We search 11 crystals that contain antimony for one with a maximum zone-centre phonon frequency without LO shift of 632.5 cm⁻¹, within 30.0 cm⁻¹. Each candidate is calculated in turn with CHGNet 0.3.0 in the chgnet package.

For guidance, the table below gives the known mean atomic mass of each candidate.

```
candidate    structure  mean atomic mass (u)
LaRu2SbO6          R32                 55.88
Li2NbSbO6          R-3                 32.45
Na2Ni3SbO8        R-3m                 33.70
LaSc2SbO6          R32                 44.66
Li2TaSbO6          R-3                 41.26
NaSbTe2           R-3m                 99.99
Ni3Sb       Cu3Au type                 74.46
GaInSb2            R3m                107.02
GaInSb2          P-4m2                107.02
Ta3SbN4O4           Cm                 65.39
Hf2AgSbO6           R3                 68.26
```

Among crystals that contain antimony, a higher mean atomic mass has in earlier results mostly gone with a lower maximum zone-centre phonon frequency without LO shift, and we use this to pick the next candidate.

The first candidate is Ni3Sb, and its maximum zone-centre phonon frequency without LO shift comes out as 177.6 cm⁻¹.

This is too low, so we go to a crystal with a lower mean atomic mass: Li2NbSbO6, whose mean atomic mass is 32.45 u. It gives 807.7 cm⁻¹.

Linear estimation from the last two results points to a mean atomic mass of about 44.13 u. Next is LaSc2SbO6, closest at 44.66 u, giving 652.8 cm⁻¹.

The search ends here, since this crystal is the one sought.